## The density of LaCuO2 (R-3m) as a function of biaxial strain in the (10-10) plane

For LaCuO2 (R-3m), which biaxial strain in the (10-10) plane brings the density to 5.331 g/cm³, give or take 0.010 g/cm³? We find out by running HSE06 in the unnamed code. In this set of calculations, runs are possible at -1.6, -0.8, 0, +0.8 and +1.6 % and nowhere in between.

We start at -0.8 % and get 5.433 g/cm³. So far the result is too high. We know that stretching a crystal usually lowers its density. That points us to 0 %, and this run gives 5.383 g/cm³. From a linear estimate, the target should lie near +0.83 %. The closest setting available is +0.8 %, giving 5.335 g/cm³. This is within the tolerance, and no further runs are needed.